We want the volume per atom of VMo2N3 (P-6m2) to be 9.727 Å³, within 0.020 Å³. The question is which biaxial strain in the (11-20) plane gives this. Calculations with PET-OMat-S in UPET answer it. A calculation is possible at 0, +0.8, +1.6 and +2.4 %, but at no other setting.

The first run is at 0 %. It gives 9.617 Å³.

We have a value that is too low. It is known that stretching a crystal usually gives it more volume. This points to +0.8 % as the next setting. That run gives 9.721 Å³.

This meets the target of 9.727 Å³ within the tolerance. The search took two runs.